Calculations with LDA in CP2K are used to find the strain along [0001] under uniaxial stress at which the mean nearest-neighbour distance of MoN (NiAs type) comes to 2.166 Å, to within 0.001 Å. Calculations are available only at 0, +0.75, +1.5 and +2.25 %.

The search begins at 0 %, where the result is 2.152 Å. The value obtained so far is too low. Since stretching a crystal usually moves its atoms apart, the next setting is +0.75 %, which gives 2.157 Å. A linear estimate from the last two runs places the target at about +2.10 %. The run is made at +2.25 %, the nearest available setting, and gives 2.166 Å. This lies within the tolerance, and no further runs are required.